Tuning the volume per atom of Sc2Cu2SeS3 (C2) through the pressure

Using PBEsol in VASP, we look for the pressure that brings the volume per atom of Sc2Cu2SeS3 (C2) to 20.75 Å³, within 0.02 Å³. We're limited here, because the only settings available for a run are 0, 0.5, 1 and 1.5 GPa.

The first run is at 1.5 GPa, and it comes out at 20.61 Å³.

The value so far is too low, and since pressure lowers the volume per atom, the next setting to try is 1 GPa, which gives 20.75 Å³.

That is close enough, and with two runs made the search is finished.